Target: a mean nearest-neighbour distance of 2.062 Å ± 0.001 Å for HfO2 (P4_2/nmc). The setting varied is strain along [110] under uniaxial stress, and each run is a PBEsol calculation in VASP 6.6.1. The available settings are limited to -1.6, -0.8, 0, +0.8 and +1.6 %.

The first run, at 0 %, gives 2.058 Å. It is known that stretching a crystal usually moves its atoms apart. As the value at this point was too low, +0.8 % was chosen next and returned 2.060 Å. On a straight-line estimate the target falls at about +1.60 %, so the next run is at the nearest setting, +1.6 %. It gives 2.063 Å. As this is close enough to the target of 2.062 Å, no further runs were needed.